For BaSrZr2O6 (P4/mmm), the change in volume per atom should come to -1.902 %, within 0.100 %. Calculations with PET-OMat-S in UPET determine the pressure needed. Calculations are available only at the following settings: 1.5, 3, 4.5 and 6 GPa.

We start at 1.5 GPa and obtain -0.973 %. Starting at an extreme setting gave a value above the target. The remaining candidates therefore all lie on one side, and 3 GPa is tried next. The result is -1.897 %. The search is complete, since the result now meets the target of -1.902 % within the tolerance. It used two runs.